## Searching among crystals of space group Cmmm for a chosen volume per atom

In this example we have 11 crystals of space group Cmmm and want to find one whose volume per atom is 15.960 Å³, within 0.200 Å³. The volume per atom is calculated for one candidate at a time, using EAM in LAMMPS 22 Jul 2025. The following table lists the candidates together with their mean atomic mass, which is already known.

| candidate | mean atomic mass (u) |
|---|---|
| TaWMo4 | 125 |
| Al5Ni | 32 |
| Fe3Co2Ni | 57 |
| Ni5Pd2Pt | 88 |
| Au7Pd | 186 |
| Fe9Pd2Pt | 76 |
| Fe7Ni | 56 |
| TaMo5 | 110 |
| TaAg | 144 |
| Fe2CoPt | 91 |
| TiAl2 | 34 |

Earlier work on crystals of space group Cmmm shows a trend that helps here, since a higher mean atomic mass tends to come with a larger volume per atom. Following this trend, we can pick the next candidate more sensibly. Our first choice is Fe7Ni. Its volume per atom turns out to be 11.712 Å³. To bring the value up toward the target, we pick a crystal with a higher mean atomic mass, namely TaAg with 144 u. It yields 18.085 Å³. From a linear estimate based on the last two results, the target lies at a mean atomic mass of about 115 u. Among those left, TaMo5 is nearest (110 u) and gives 15.941 Å³. So this is the crystal we were looking for, with a result close enough to 15.960 Å³. The search took three runs.